Screening of crystals that contain tellurium for a target Fermi velocity

Among 9 crystals that contain tellurium, one with a Fermi velocity of 5.92 ×10⁵ m/s, within 0.08 ×10⁵ m/s, was sought. The Fermi velocity was calculated for one candidate at a time with VASP at the r2SCAN+rVV10 level. Structural relaxation had been performed with PBE+D3(BJ) before the calculations reported here.

For all candidates, the mean atomic mass was known beforehand. The values are given below.

```
candidate  structure  mean atomic mass (u)
PtTe2      CdI2 type                150.09
TaTe2           R-3m                145.38
HfTe2      CdI2 type                144.56
TiTeSe          P3m1                 84.81
TaTe2      CdI2 type                145.38
NbTeSe           R3m                 99.83
Ni2TeS           R3m                 69.26
IrTe2      CdI2 type                149.14
CdTe       NiAs type                120.00
```

Since, for crystals that contain tellurium, a higher mean atomic mass has mostly been accompanied by a higher Fermi velocity in earlier results, candidates are chosen with this in view. For Ni2TeS, calculated first, the result was 5.43 ×10⁵ m/s. The value falls short of the target. Accordingly, TiTeSe, whose mean atomic mass is higher at 84.81 u, was calculated next and yielded 3.97 ×10⁵ m/s. For TiTeSe, the deviation from the target increased, in contradiction to the rule of thumb. Factors other than the mean atomic mass must contribute, and further candidates were considered. Since the last result was too low, a candidate with a higher mean atomic mass was taken. For HfTe2 (144.56 u), 4.76 ×10⁵ m/s was obtained. A result below the target was obtained, so PtTe2 was selected, having a higher mean atomic mass of 150.09 u. The calculation gave 5.90 ×10⁵ m/s. This crystal is therefore the one that was sought, and the search is ended.